Task: determine the biaxial strain in the (0001) plane for which the maximum zone-centre phonon frequency without LO shift of SnSe2 (CdI2 type) equals 212.63 cm⁻¹ to within 2.00 cm⁻¹, using rev-vdW-DF2 calculations in CP2K. Restrict the search to -3, -1.5, 0, +1.5 and +3 %, since these are the only settings at which runs can be carried out.

Run 1 at 0 %: 228.81 cm⁻¹. This is too high, and one run does not show which way to go, so a second run is made at +1.5 %. It gives 220.38 cm⁻¹. A straight line through the two latest results meets the target near +2.9 %, so the next run is at +3 %: 211.28 cm⁻¹. Result: +3 % gives 211.28 cm⁻¹, which meets the target. Three runs were needed in all.